### Search among crystals of space group Ima2 for a target formation energy

This entry searches 12 crystals of space group Ima2 for one with a formation energy of -1.4279 eV/atom, within 0.0900 eV/atom. Candidates are calculated one by one with LDA in SIESTA 5.4.2. The mean atomic mass is known for all candidates and is given here.

\begin{tabular}{lr}
\hline
candidate & mean atomic mass (u) \\
\hline
CdZnS2 & 60.5 \\
Mg2SeS & 39.9 \\
Cs2NiAsI & 105.3 \\
PbSeS & 106.1 \\
TiCoMo & 67.6 \\
Ga2PN & 46.1 \\
NbCoMo & 82.6 \\
Cs2CoAsI & 105.3 \\
Ca2In2O5 & 43.3 \\
HfSiO4 & 45.1 \\
SiGeO4 & 27.5 \\
CdHgSeS & 106.0 \\
\hline
\end{tabular}

In earlier data on crystals of space group Ima2, candidates whose mean atomic mass is higher mostly also have a formation energy that is higher. The next pick relies on this.

Run 1 is CdHgSeS. Its formation energy comes out as -0.4196 eV/atom. This is too high. The next candidate is NbCoMo, whose mean atomic mass is lower, at 82.6 u. It gives -0.1244 eV/atom. The result for NbCoMo moved away from the target, against the rule of thumb. So the mean atomic mass is not all that counts. The search goes on. Because the last result exceeds the target, Ga2PN is taken next for its lower mean atomic mass of 46.1 u. Its result is -0.4084 eV/atom. Too high. Next is a crystal with a lower mean atomic mass, SiGeO4 at 27.5 u. Result: -2.3332 eV/atom. A straight line through the last two points meets the target near a mean atomic mass of 36.2 u. Among those left, Mg2SeS is nearest with 39.9 u. Its result is -1.3907 eV/atom. This is the one that was looked for, with the target of -1.4279 eV/atom met.